Here is how I looked for the strain along [001] under uniaxial stress that brings the mean nearest-neighbour distance of AlGaBi2 (P-4m2) to 2.793 Å, within 0.001 Å. All runs used PBE in GPAW. The setup allows runs at -2, -1, 0, +1 and +2 %, but not at any other setting.

The run at 0 % came first, with 2.786 Å.
With the current value too low, and given that stretching a crystal usually moves its atoms apart, the sensible next step was +2 %. It produced 2.793 Å.
This lands close enough to the target of 2.793 Å, and the search ended after two runs.